The task here is to find the biaxial strain in its plane that brings the minimum direct gap of Bi4Te3Se3 (single layer) to 1.192 eV, with a tolerance of 0.008 eV. The answer comes from calculations with WC using FLEUR. These calculations start from structures that had been relaxed with PBE, not with the method used for the values themselves. Calculations are available only at the following settings: 0, +0.75, +1.5 and +2.25 %.

A first run at +2.25 % yields 1.038 eV. Since the first run already sat at one end of the range of settings and its value was too low, the remaining candidates all lie on one side of it. Of these, +0.75 % comes next, and it gives 1.140 eV. Taking the last two runs and joining them with a straight line, we expect the target at roughly -0.01 %. The closest available setting, 0 %, gives 1.190 eV. The search therefore ends after three runs, since the result is within the tolerance.